## Band gap of crystals of four elements: search for a target value

Among 10 crystals of four elements, one with a band gap of 7.229 eV (tolerance 0.100 eV) is sought. Each candidate is calculated in turn at the LDA level in GPAW. All calculations used geometries relaxed beforehand with PBE. Known values of the mean atomic mass for all candidates are given in the following table.

```
candidate,mean atomic mass (u)
ScTaPb2S6 (C2/m),83.3
Mg6Te3Se2S (P-62m),59.9
LuTaPb2O6 (R3),86.6
SnPbSeS (P4/mmm),109.2
Sr2HfTiO6 (I4/m),49.8
HfNiSi2Ge2 (F222),73.1
LiMgAlF6 (P-31c),19.1
Fe2CoNi3Pd2 (Pmm2),69.9
Ba6HfTiO10 (I-42m),67.2
GaInAsP (P3m1),72.6
```

The selection uses a trend from earlier results for crystals of four elements: where the mean atomic mass is higher, the band gap is mostly smaller.

The first candidate is GaInAsP. Its band gap comes out as 0.000 eV. Since the value is below the target, LiMgAlF6 is chosen next for its lower mean atomic mass of 19.1 u. It yields 7.260 eV. The result matches the target, which identifies this crystal as the one sought and ends the search.